**Selecting one of the films with (0001) faces that contain molybdenum by its work function**

To find which of 10 films with (0001) faces that contain molybdenum has a work function of 4.10 eV within 0.04 eV, candidates are calculated one at a time with PBE in VASP.

For each candidate, the mean nearest-neighbour distance is already known from earlier calculations:

| candidate | crystal structure | film | mean nearest-neighbour distance (Å) |
|---|---|---|---|
| NbMo2(0001) | CdI2 type | 5.6 Å | 2.5474 |
| CrMo2Sn6(0001) | – | 7 Å, Mo at the surface | 2.8255 |
| GaMoSi(0001) | P3_212 | 6.6 Å | 2.5854 |
| W3Mo(0001) | R-3m | 3.7 Å | 2.4768 |
| MoSi2(0001) | P6_222 | 6.6 Å | 2.5249 |
| RuMo(0001) | – | 9 Å, Mo at the surface | 2.6438 |
| Rh3Mo(0001) | P6_3/mmc | 8.7 Å | 2.6039 |
| NaMo3S3(0001) | P6_3/m | 11.1 Å | 2.5451 |
| WMo3(0001) | R-3m | 3.7 Å | 2.4648 |
| TlMo3Te3(0001) | P6_3/m | 11.5 Å | 2.8231 |

Earlier results for films with (0001) faces that contain molybdenum show that those with a larger mean nearest-neighbour distance mostly have a larger work function. This guides the choice of the next candidate. The calculation for RuMo(0001), the first candidate, gives 4.95 eV. Since the value is too high, the search turns to a smaller mean nearest-neighbour distance, choosing WMo3(0001) (2.4648 Å). It gives 4.08 eV. This crystal is the one that was looked for, so the search ends after two runs.